Matching a wanted maximum zone-centre phonon frequency without LO shift among crystals of space group I-4

Among 12 crystals of space group I-4, we look for one with a maximum zone-centre phonon frequency without LO shift of 498.8 cm⁻¹, within 20.0 cm⁻¹. The maximum zone-centre phonon frequency without LO shift is calculated with r2SCAN in the unnamed code for one candidate after another. Below is the mean nearest-neighbour distance of each candidate, taken from earlier calculations.

```
candidate	mean nearest-neighbour distance (Å)
ZnAl2Se4	2.410
LiAgB2Te4	2.413
AlGaAu2S4	2.331
ZnCuAgSnS4	2.360
BaLiAgGeSe4	2.562
CdCuAgSiS4	2.265
Ga2CdO4	1.891
Si4GeC5	1.893
LiAl2AgTe4	2.669
ZrHfGe2O8	1.832
LiGaSnS4	2.325
Be2GeSnAs4	2.328
```

A useful guide comes from earlier results for crystals of space group I-4. Those with a larger mean nearest-neighbour distance mostly have a lower maximum zone-centre phonon frequency without LO shift, so we pick candidates with this in mind.

1. The search opens with AlGaAu2S4. Its maximum zone-centre phonon frequency without LO shift is 426.5 cm⁻¹.
2. Since we are below the target, we choose a crystal with a smaller mean nearest-neighbour distance. CdCuAgSiS4, at 2.265 Å, gives 497.2 cm⁻¹.

The result for CdCuAgSiS4, 497.2 cm⁻¹, meets the target. Two runs were needed in all.